Which of 16 crystals of space group I4/mmm that contain oxygen has a minimum direct gap of 1.73 eV, within 0.10 eV? Calculations with LDA in SIESTA, one candidate at a time, can find out.

Previous calculations supply the volume per atom for all of the candidates, collected here.

```
candidate    volume per atom (Å³)
Ca4As2O                     21.39
Ba3Sc2O5F2                  15.14
Ba3SO2                      24.48
Ba4As2O                     31.15
Ba2SnO4                     16.01
Nb2O5                       18.54
Ca3Ga2Cl2O5                 13.44
Sr2ZrO4                     14.83
Sr4As2O                     25.96
Ba3Y2O5F2                   17.26
Ba2HfO4                     16.00
Ba3Zr2O7                    15.47
SrLi2Nb2O7                  11.35
SrO2                        13.18
Ba4Bi2O                     34.86
Ba3SeO2                     25.91
```

A useful pattern holds for crystals of space group I4/mmm that contain oxygen in earlier results: a larger volume per atom mostly comes with a smaller minimum direct gap.

First up is Ba4As2O, with a result of 0.64 eV. To bring the value up, a crystal with a smaller volume per atom is chosen: Ba3SO2, at 24.48 Å³. It gives 1.69 eV. This crystal fits, and the search ends here.